Goal: the share of Pb replaced by Cd at which the longitudinal speed of sound of PbS (rock salt) reaches 4.398 km/s, within 0.050 km/s. Calculations with PET-OMat-S in UPET 0.3.1 answer this. Runs are possible only at 0, 16.7, 50, 83.3 and 100 %.

The first result, at 16.7 %, is 3.416 km/s. The value is too low. With one run the direction is unknown, so we try 50 %, which gives 3.684 km/s. The last step went the right way but not far enough, so the next run is at 83.3 %, further on. It gives 4.063 km/s. Right direction, too short a step. We continue to 100 % and get 4.365 km/s. That lies within tolerance of the target of 4.398 km/s. The search ends after four runs.